Here we want to know what biaxial strain in the (100) plane brings the band gap of Ba2TiSnO6 (P4/mmm) to 1.765 eV, within a tolerance of 0.020 eV. Each step is a calculation with PBEsol using VASP 6.6.1. For this question, the allowed settings are -0.8, 0, +0.8 and +1.6 %. A run at any other setting is not possible.

To begin, a run at +0.8 % yields 1.800 eV. Since the result is too high and a single run cannot show the direction, we try +1.6 % next, which gives 1.721 eV. No setting gives a result within the tolerance. The two neighbours +0.8 % and +1.6 % have results on either side of the target of 1.765 eV, and +0.8 % is the closer of them with 1.800 eV. A straight line between the two results would meet the target at about +1.15 %.